## Selecting from crystals that contain indium by volume per atom

Target: a volume per atom of 10.2 Å³ ± 0.8 Å³, sought among 14 crystals that contain indium. Each candidate is a separate PET-OMAD-S calculation in UPET.

For reference, the mean atomic mass of every candidate is given below.

```
candidate,mean atomic mass (u)
GaInN2 (Cm),53.1
GaIn3N4 (Pm),58.8
InBSbP (R3m),69.6
Ga2InAsP2 (Imm2),65.2
In3As2N (Imm2),84.7
ScAlInN3 (C2/c),38.1
Sc3AlInN5 (I4mm),34.7
Ga4InSb5 (R3m),100.3
InSbS4 (Cmmm),60.8
Al5InN6 (C2/m),27.8
AlIn2SbAs2 (Cm),88.0
Ga2In3Sb3As2 (Imm2),99.9
Ta5In3 (Im-3m),156.2
Sc3InN4 (Pmmm),38.2
```

Among crystals that contain indium, a higher mean atomic mass has mostly gone with a larger volume per atom in earlier results. The search used this as a guide. The first candidate is Ga4InSb5, with a volume per atom of 29.7 Å³. With the result too high, the next choice is Al5InN6, which has a lower mean atomic mass (27.8 u). The calculation gives 9.0 Å³. On a linear estimate the target corresponds to a mean atomic mass of about 32.0 u. Among those left, Sc3AlInN5 lies closest with 34.7 u. Its result is 11.0 Å³. The result lies within the tolerance, which makes this the crystal being looked for.